Searching crystals of space group I4/m for a crystal with a target density of states near the Fermi level

I wanted to find which of 8 crystals of space group I4/m has a density of states near the Fermi level of 0.466 states/eV per atom, within 0.010 states/eV per atom, calculating the density of states near the Fermi level for one candidate at a time with LDA in FLEUR. Structural relaxation was done separately, with PBE, before these runs.

The candidates and their known mean atomic mass are as follows.

```
candidate	mean atomic mass (u)
Sr2NbRuO6	47
NbRuPb2O6	70
Al4Ni	33
CrAu4	168
Re5As4	137
Ni4W	84
Sr2PdIrO6	57
La2AlFeO6	46
```

Earlier results for crystals of space group I4/m show that those with a higher mean atomic mass mostly have a higher density of states near the Fermi level. I use this to guide the choice.

I began with CrAu4, whose density of states near the Fermi level I calculated as 0.564 states/eV per atom. To bring the value down, I picked Re5As4, with a lower mean atomic mass (137 u), and got 0.674 states/eV per atom. For Re5As4 the value moved the wrong way, so the mean atomic mass is only a rough guide. The search continued. Since the value exceeds the target, I took NbRuPb2O6, whose mean atomic mass is lower at 70 u. The result was 0.469 states/eV per atom. With this result inside the tolerance, I have found the crystal, after three runs.